To find which of 10 crystals that contain barium came to a maximum zone-centre phonon frequency without LO shift of 611.6 cm⁻¹, within 20.0 cm⁻¹, candidates were calculated singly in MACE with MACE-MPA-0.

Earlier calculations had given the bulk modulus for each candidate, listed in the table below.

```
candidate   structure  bulk modulus (GPa)
Ba2ZrRuO6       Fm-3m               162.0
BaZrNbPbO6       Pmmm               155.4
Ba2ZrHfN4        P4mm               107.2
BaFe2SbP         I4mm                94.7
BaLi9Co2       P6/mmm                17.9
Ba2NbBiO6       Fm-3m               131.0
BaNaTiBiO6      F-43m               126.7
Ba3GeTe4        Pm-3m                27.4
Ba2CdHgO4      Pmn2_1                54.0
Ba2SrHf3O9     P4/mmm               160.9
```

The search was guided by a trend seen earlier for crystals that contain barium: where the bulk modulus was higher, the maximum zone-centre phonon frequency without LO shift was mostly higher as well. The search began with BaFe2SbP, which gave 356.8 cm⁻¹. The result was too low, so a crystal with a higher bulk modulus was taken next: BaZrNbPbO6, whose bulk modulus is 155.4 GPa. It gave 604.0 cm⁻¹. This crystal matched the target of 611.6 cm⁻¹, and the search was ended after two runs.